The aim is to find the biaxial strain in the (001) plane at which ZrHfTi2N4 (Cmmm) has a density of 7.86 g/cm³, to within 0.02 g/cm³. The runs use PW91 in VASP. Only the settings 0, +1.5, +3 and +4.5 % are available, so the search is limited to these values.

We start at 0 % and get 8.02 g/cm³. The value so far is too high. Since stretching a crystal usually lowers its density, we move to +1.5 %, which gives 7.86 g/cm³. This is within the tolerance, so the search ends here.